Searching among crystals of space group I4/m for a given net spin moment per atom

Among 8 crystals of space group I4/m, the search is for a crystal with a net spin moment per atom of 0.30 μB, within 0.01 μB, and the candidates are taken one by one and calculated with LAK using VASP 6.6.1. Structural relaxation had been performed earlier with r2SCAN, and the resulting crystal structures were used as they were. As a starting point, the table below collects the density of states near the Fermi level of each candidate, as obtained in earlier calculations.

| candidate | DOS within 0.2 eV of the Fermi level (states/eV per atom) |
|---|---|
| V4CrN5 | 0.59 |
| Sr2HfRuO6 | 0.29 |
| Sr2ZrRuO6 | 0.29 |
| Zr4CrN5 | 0.31 |
| Ti4CrN5 | 0.42 |
| Hf4CrN5 | 0.30 |
| Ag4Mo | 0.40 |
| Sr2MgReO6 | 0.32 |

The choice of candidates is guided by earlier results for crystals of space group I4/m, in which the net spin moment per atom is mostly larger where the density of states near the Fermi level is higher. For the first candidate, Sr2HfRuO6, the result is 0.20 μB. This falls short of the target, and the search therefore turns to a crystal with a higher density of states near the Fermi level, namely Zr4CrN5 (0.31 states/eV per atom). Its result is 0.31 μB. The search therefore ends with this crystal, which matches the target of 0.30 μB after two runs.